Adjusting biaxial strain in the (001) plane to reach a given band gap in Si4SnC5 (Imm2)

The biaxial strain in the (001) plane that brings the band gap of Si4SnC5 (Imm2) to 0.72 eV ± 0.03 eV is sought, using PBE in VASP. Runs are possible only at -4.5, -3, -1.5 and 0 %.

The search begins at 0 %, with a result of 0.92 eV.

The first run already used a setting at the end of the range, and its value came out too high. That leaves only the settings on one side of it, so the next run uses −1.5 %. It gives 0.72 eV. That meets the target within the tolerance. The search stops here after two runs.